**Search for a prescribed band gap among crystals that contain oxygen**

Among 15 crystals that contain oxygen, we seek one with a band gap of 8.4 eV ± 0.2 eV, computing candidates in turn with HSE06@PBE using GPAW. All crystal structures had been relaxed with PBE prior to these calculations. The mean atomic mass, already known, is listed for each candidate:

```json
[
  {"candidate": "LuNbO4 (P2/c)", "mean atomic mass (u)": 55.31},
  {"candidate": "Ta3NbO10 (Pmm2)", "mean atomic mass (u)": 56.84},
  {"candidate": "BaZr2PbO6 (I-42m)", "mean atomic mass (u)": 62.30},
  {"candidate": "BaSrO2 (R-3m)", "mean atomic mass (u)": 64.24},
  {"candidate": "MgSiO3 (Pnma)", "mean atomic mass (u)": 20.08},
  {"candidate": "LaY2AlO6 (P3m1)", "mean atomic mass (u)": 43.97},
  {"candidate": "KCaCO3F (P-6m2)", "mean atomic mass (u)": 22.60},
  {"candidate": "YAlO3 (P6_3/mmc)", "mean atomic mass (u)": 32.78},
  {"candidate": "Ca2Hf3PbO9 (P4/mmm)", "mean atomic mass (u)": 64.45},
  {"candidate": "Zr2HfSiO8 (P-4m2)", "mean atomic mass (u)": 43.08},
  {"candidate": "LaMg2TaO6 (R-3)", "mean atomic mass (u)": 46.45},
  {"candidate": "Zr3GeO8 (I-42m)", "mean atomic mass (u)": 39.52},
  {"candidate": "RbHf2AlS4O2 (Cmmm)", "mean atomic mass (u)": 62.97},
  {"candidate": "MgZnTe2O8 (P2)", "mean atomic mass (u)": 39.41},
  {"candidate": "CO2 (P6_222)", "mean atomic mass (u)": 14.67}
]
```

For crystals that contain oxygen, earlier results link a higher mean atomic mass mostly to a smaller band gap. This guides the selection.

We start with LaY2AlO6, whose band gap comes out as 4.5 eV. To raise the result, the next candidate has a lower mean atomic mass: CO2 at 14.67 u, yielding 8.5 eV. This is the crystal sought, found after two runs.